Calculations with PBEsol in the unnamed plane-wave code, carried out for one candidate at a time, are used to find which of 9 crystals of space group Fmmm has a formation energy of -0.822 eV/atom within 0.030 eV/atom.

The table below lists the mean nearest-neighbour distance of each candidate, taken from earlier calculations.

```json
[
  {"candidate": "Cs2AgAuO2", "mean nearest-neighbour distance (Å)": 2.3205},
  {"candidate": "Fe2Co3Ni3", "mean nearest-neighbour distance (Å)": 2.4587},
  {"candidate": "W4Mo", "mean nearest-neighbour distance (Å)": 2.7244},
  {"candidate": "TiMoSi", "mean nearest-neighbour distance (Å)": 2.5308},
  {"candidate": "TaW6", "mean nearest-neighbour distance (Å)": 2.7252},
  {"candidate": "Al2Co3Pt3", "mean nearest-neighbour distance (Å)": 2.5895},
  {"candidate": "HfMoSi", "mean nearest-neighbour distance (Å)": 2.6001},
  {"candidate": "ZrMoSi", "mean nearest-neighbour distance (Å)": 2.6012},
  {"candidate": "Nb2F", "mean nearest-neighbour distance (Å)": 2.0747}
]
```

Earlier results for crystals of space group Fmmm show that those with a larger mean nearest-neighbour distance mostly have a higher formation energy. This trend guides the choice of candidates. Fe2Co3Ni3 is taken first and gives -0.039 eV/atom. This is too high, so a crystal with a smaller mean nearest-neighbour distance is taken next: Nb2F, whose mean nearest-neighbour distance is 2.0747 Å. It gives -0.924 eV/atom. This is too low, so a crystal with a larger mean nearest-neighbour distance is taken next: Cs2AgAuO2, whose mean nearest-neighbour distance is 2.3205 Å. It gives -0.828 eV/atom. This crystal is therefore the one sought, and the search ends.